We search 11 crystals of space group C2 for a formation energy of -1.960 eV/atom, within 0.090 eV/atom, calculating one candidate after another with PBEsol in VASP 6.6.1.

For each candidate, the mean nearest-neighbour distance is already known from earlier calculations, as listed here.

```
candidate      mean nearest-neighbour distance (Å)
Mg2Ag4GeSnSe8                                2.518
MgZn4CdTe6                                   2.656
V2Pb3O8                                      1.879
Si2GePbO8                                    1.681
Ga4Te3Se3                                    2.489
BiSbSe3                                      2.717
Cd2SiGeAs2P2                                 2.373
Sc2GaInSi4O14                                1.712
ZrHf5O2                                      2.223
CaMgZn2Sn2Se8                                2.509
LaY3Te4O4                                    2.469
```

For crystals of space group C2, earlier results point to a pattern: when the mean nearest-neighbour distance is larger, the formation energy is mostly higher as well. We choose candidates with that in mind.

The first calculation, for Cd2SiGeAs2P2, gives a formation energy of -0.104 eV/atom. Too high, which points to a smaller mean nearest-neighbour distance. Si2GePbO8, at 1.681 Å, gives -1.988 eV/atom. So this crystal is the one we were looking for.